# Finding the pressure that gives MgS (rock salt) a chosen maximum zone-centre phonon frequency without LO shift

Here we search for the pressure that gives MgS (rock salt) a maximum zone-centre phonon frequency without LO shift of 341.4 cm⁻¹, to within 5.0 cm⁻¹. The calculations are done with PBEsol, using VASP. The settings available to us are limited to 0, 5, 10 and 15 GPa, so the search has to stay within these values.

The first run, at 5 GPa, gives 283.4 cm⁻¹. So far the value is too low. To learn which way to move, we need a second point, and we take it at 10 GPa. The result is 315.2 cm⁻¹. The last two runs define a straight line, and that line reaches the target near 14.1 GPa. The closest setting on offer is 15 GPa. It gives 343.4 cm⁻¹. That result lies within the tolerance, and we can stop here. The search took three runs.